The runs below search for the biaxial strain in the (0001) plane that gives Li9Sn4 (P6_3/mmc) a volume per atom of 19.5 Å³, allowing 0.1 Å³ either way. They were done with PET-MAD-S 1.6 in UPET 0.3.1. Calculations exist at -0.8, 0, +0.8 and +1.6 %. Settings in between were not run.

At +0.8 %, the first calculation gives 19.2 Å³.

The current value is too low, and stretching a crystal usually gives it more volume. The search therefore moves to +1.6 %, which gives 19.5 Å³.

This is within the tolerance, and the search ends after two runs.